## Screening of crystals that contain gold by shear modulus

To find which of 9 crystals that contain gold has a shear modulus of 25.9 GPa within 0.9 GPa, calculations with PET-OMat-S in UPET 0.3.1 were carried out candidate by candidate.

The volume per atom of each candidate, as known from earlier calculations, is listed in the following table.

```
candidate     structure  volume per atom (Å³)
Ni2AuSn            Cmcm                  14.9
InAuPdSb           P3m1                  22.2
Li3AuCl4         I4/mmm                  19.1
Cu2AgAuSn2         I4mm                  18.7
Ti3Au        Cu3Au type                  16.9
LaGdAu4           F-43m                  22.3
LaZnAuBi2          P3m1                  30.7
Ce4Cu2AgAu         Pmmm                  22.0
Au2Pb       cubic Laves                  22.2
```

The selection was guided by earlier results for crystals that contain gold, in which a larger volume per atom is mostly accompanied by a lower shear modulus. For LaGdAu4, the first candidate, the calculation gave 8.9 GPa. As the value fell short of the target, Ni2AuSn, whose volume per atom is smaller at 14.9 Å³, was calculated next and gave 32.9 GPa. By a linear estimate from the two latest results, the target corresponds to a volume per atom of about 17.1 Å³. The closest remaining candidate, Ti3Au at 16.9 Å³, yielded 29.2 GPa. According to a linear estimate, a volume per atom of about 18.7 Å³ is required. The nearest candidate left is Cu2AgAuSn2, at 18.7 Å³, which gave 25.8 GPa. The search was accordingly concluded, this crystal being the one that was looked for.